**What share of Si replaced by Ge brings the density of states near the Fermi level of FeSi2 (P4/mmm) to a target value**

The question is at which share of Si replaced by Ge the density of states near the Fermi level of FeSi2 (P4/mmm) reaches 0.447 states/eV per atom, within 0.008 states/eV per atom. I answered it with calculations using PBEsol in the unnamed plane-wave code. As for the grid, it covers 0, 25, 50, 75 and 100 % and nothing in between, since no other settings could be run.

First try: 75 %, which gives 0.524 states/eV per atom. That is too high, and one run doesn't show which way to go, so the second run is at 100 %. It gives 0.558 states/eV per atom. The last two results, joined by a straight line, hit the target at roughly 18 %. So next is 25 %, giving 0.453 states/eV per atom. Close enough: the result is within tolerance, and three runs were needed in total.